### Finding the pressure that gives Nb2CS (P6_3/mmc) a chosen density

Suppose we want the density of Nb2CS (P6_3/mmc) to be 7.19 g/cm³, within 0.01 g/cm³. At which pressure does this happen? We find out through calculations with PBEsol, run in the unnamed code. Only 0, 0.3, 0.7, 1.5, 3 and 5 GPa are available as settings for the runs, and any answer must be chosen from among them.

To get started, we calculate at 0 GPa and obtain 7.14 g/cm³. Since the result so far is too low and since pressure raises the density, the sensible next step is 0.7 GPa. Running it gives 7.16 g/cm³. A linear estimate from the last two runs points to roughly 1.75 GPa. The nearest setting we can use is 1.5 GPa, which gives 7.19 g/cm³. The result lies within the tolerance, which means the search is finished. Reaching 7.19 g/cm³ took three runs.